The aim is to find, among 12 crystals of space group Cm, one with a band gap of 1.3 eV, within 0.1 eV. Candidates are calculated one after the other with PBEsol in VASP. For each candidate, the mean atomic mass is known in advance. The table lists it.

<table>
<tr><th>candidate</th><th>mean atomic mass (u)</th></tr>
<tr><td>Co2Ni3Cu2</td><td>60.1</td></tr>
<tr><td>Hf2TaNi2Si3</td><td>92.4</td></tr>
<tr><td>Hf4Te3S5</td><td>104.8</td></tr>
<tr><td>CdSnO2</td><td>65.8</td></tr>
<tr><td>TaVO5</td><td>44.6</td></tr>
<tr><td>Al5GaAs6</td><td>54.5</td></tr>
<tr><td>ZnPbS2</td><td>84.2</td></tr>
<tr><td>YAlO3</td><td>32.8</td></tr>
<tr><td>AlGa4InP6</td><td>50.5</td></tr>
<tr><td>Mg3PbTe2Se2</td><td>86.7</td></tr>
<tr><td>Ta3VN5</td><td>73.8</td></tr>
<tr><td>Ti3GeO8</td><td>28.7</td></tr>
</table>

The search is guided by earlier results for crystals of space group Cm, in which a higher mean atomic mass mostly came with a smaller band gap.

For YAlO3, the first candidate, the band gap is 3.4 eV. The result exceeds the target. Next comes ZnPbS2, whose mean atomic mass is higher at 84.2 u. Result: 1.0 eV. The last two results define a straight line that reaches the target at a mean atomic mass of about 77.8 u. The next candidate, Ta3VN5 (73.8 u), gives 0.0 eV. With Ta3VN5, the value moved away from the target instead of toward it. The mean atomic mass is only a rough guide. The search proceeds. Since the value is below the target, the search moves to a lower mean atomic mass. TaVO5, at 44.6 u, yields 1.6 eV. By a linear estimate, the target corresponds to a mean atomic mass of about 50.1 u. Among the remaining crystals, AlGa4InP6 at 50.5 u is closest. It gives 1.2 eV. This crystal is the one sought, and the search stops after five runs.